Search over biaxial strain in the (010) plane for Zr2ZnNiGe2 (Immm). Target mean nearest-neighbour distance: 2.5767 Å within 0.0020 Å. Each run is a PBEsol calculation in VASP 6.6.1. The choice is limited to -2.4, -1.6, -0.8 and 0 %. Runs at other settings are not possible.

Run 1, at 0 %: 2.5996 Å. Current value: too high. Since stretching a crystal usually moves its atoms apart, the search moves toward -0.8 %. The run at -0.8 % gives 2.5877 Å. A straight line through the last two runs reaches the target at about -1.54 %. The nearest available setting is -1.6 %. It gives 2.5761 Å. This lies within the tolerance. The search ends.